Task: find the thickness of a hydrogen-capped film with (001) faces at which the ionisation energy of Sn (diamond) reaches 5.03 eV, within 0.02 eV. Calculations with PBEsol+D3 in GPAW answer this. Geometries come from an earlier relaxation with PBEsol. The available settings are limited to 4.9, 6.5, 8.2 and 9.8 Å. No other values can be run.

The search begins at 4.9 Å, with a result of 5.42 eV.

The first run already used a setting at the end of the range, and its value came out too high. That leaves only the settings on one side of it, so the next run uses 8.2 Å. It gives 4.98 eV.

The target lies between the results at 4.9 Å and 8.2 Å. The next run, at 6.5 Å, gives 5.04 eV.

The result lies within the tolerance, and no further runs are needed.